Finding the strain along [010] under uniaxial stress that gives Nb2O5 (P2/m) its target volume per atom

We want the strain along [010] under uniaxial stress at which the volume per atom of Nb2O5 (P2/m) comes to 13.73 Å³, give or take 0.01 Å³. Calculations with r2SCAN in VASP 6.6.1 should tell us. The settings available for runs are -3, -2, -1 and 0 %, and only those.

We start at 0 % and get 13.80 Å³. So far the result is too high. We know that stretching a crystal usually gives it more volume, so that points to -1 % as the next setting. It gives 13.72 Å³. That result is within the tolerance, which wraps up the search after two runs.